# Dependence of the lattice parameter c of Al5GaAs6 (Pmm2) on the pressure and choice of a working point

We look for the pressure that brings the lattice parameter c of Al5GaAs6 (Pmm2) to 5.54 Å within 0.01 Å, calculating with GFN1-xTB in tblite. Within this protocol, a run can be made at each of 0, 0.5, 1 and 2 GPa, and at no setting outside this list.

Run 1 is made at 0 GPa. It gives 5.60 Å. The present result is too high, and pressure usually shortens the lattice parameters. This points to 0.5 GPa as the next setting. There the value comes out at 5.58 Å.

Since the last step fell short, the search continues in the same direction to 1 GPa, which gives 5.57 Å. Assuming a straight-line dependence through the last two runs, the target would be met at about 2.50 GPa. At 2 GPa, the nearest available setting, the result is 5.54 Å. That is within the tolerance, and no further run is needed.